The band gap of InSe (P-6m2) and the strain along [11-20] under uniaxial stress needed to reach a given value

Using HSE06+D3 in VASP, we search for the strain along [11-20] under uniaxial stress at which the band gap of InSe (P-6m2) equals 0.939 eV to within 0.010 eV. The calculations, however, can be carried out only at 0, +1.2, +2.4 and +3.6 %, so any answer has to come from among these settings.

Our first run is made at 0 % and returns 1.220 eV. A value that is too high at an end of the range tells us which way to go, since settings exist on one side only. The next step is +1.2 %, and this run gives 1.127 eV.

By a linear estimate from the last two runs, the target should lie at about +3.6 %. The run at +3.6 %, the nearest setting available, gives 0.939 eV. Since this is within the tolerance of the target, the search ends at this point.